### A target transverse speed of sound among crystals of space group Pm-3m

The search covers 10 crystals of space group Pm-3m and seeks a transverse speed of sound of 1.549 km/s, within 0.070 km/s. Each step is one PET-OMAD-S calculation in UPET 0.3.1.

Known mean nearest-neighbour distances of the candidates, from earlier calculations:

```
candidate  mean nearest-neighbour distance (Å)
Cs3KBr4                                  3.537
Li4H3Cl                                  2.245
Sr4SeO3                                  2.749
Rb3LiI4                                  3.541
BaSr3F8                                  2.522
K4HI3                                    3.426
Cs3KI4                                   3.759
Cs3KCl4                                  3.390
CsK3I4                                   3.609
Rb4I3Br                                  3.598
```

The choice uses a trend from earlier results for crystals of space group Pm-3m: where the mean nearest-neighbour distance is larger, the transverse speed of sound is mostly lower.

Cs3KBr4 is calculated first and gives 1.293 km/s. The result is below the target. A smaller mean nearest-neighbour distance is needed, so K4HI3 (3.426 Å) comes next and gives 1.562 km/s. The search is over: this is the crystal sought. Total: two runs.